Matching a target formation energy within crystals of space group P3m1

Using PW91 in VASP 6.6.1, we calculate the formation energy of 13 crystals of space group P3m1 one by one until one reaches −0.9956 eV/atom within 0.1000 eV/atom. Each candidate comes with a known mean atomic mass, listed below.

```
candidate   mean atomic mass (u)
ZrHfTiO6                    46.0
TaNbSi                     100.6
SiSnPbC                     91.5
LaAlO3                      42.8
Zn6Te2Se3S                  76.4
TiTaSi                      85.6
ZrHfVO6                     46.3
HfTiRuN3                    61.6
WMoSi2C4                    48.0
Zn3TeSeS                    72.5
HfMoPC                      79.4
GaAuSe2                    106.2
TiMoN2                      43.0
```

Earlier results for crystals of space group P3m1 show that those with a higher mean atomic mass mostly have a higher formation energy. This guides the choice of candidates.

GaAuSe2 comes first and gives −0.2386 eV/atom.

The result exceeds the target. We therefore pick TiTaSi, whose mean atomic mass is lower at 85.6 u, and obtain −0.0676 eV/atom.

TiTaSi breaks the rule of thumb, since its result moves away from the target. Other factors besides the mean atomic mass matter, so the search continues. Since the value lies above the target, we choose a lower mean atomic mass and calculate Zn3TeSeS (72.5 u), which gives −0.6236 eV/atom.

From a linear estimate, the target lies at a mean atomic mass of about 63.7 u. Among the candidates left, HfTiRuN3 is closest with 61.6 u, giving −0.9999 eV/atom.

It is the crystal the search is after, so no further candidate is checked.